Our task is to find the thickness of a film with (010) faces for which the net spin moment per atom of FeCo (Cmmm) comes to 2.17 μB, allowing a deviation of 0.01 μB. The calculations are done with PBEsol in VASP. The calculations can only be run at the following settings: 4, 8, 11.9 and 15.9 Å.

The first run, at 8 Å, gives 2.21 μB.

The value is above the target. With only one point we cannot yet say in which direction to move, so we try 4 Å next and get 2.28 μB.

Since the result moved further from the target, we switch to the other side and run at 11.9 Å, which yields 2.19 μB.

We moved in the right direction but stopped short of the target. Going on to 15.9 Å gives 2.17 μB.

That is close enough to the target of 2.17 μB, and no further runs were needed. In total the search took four runs.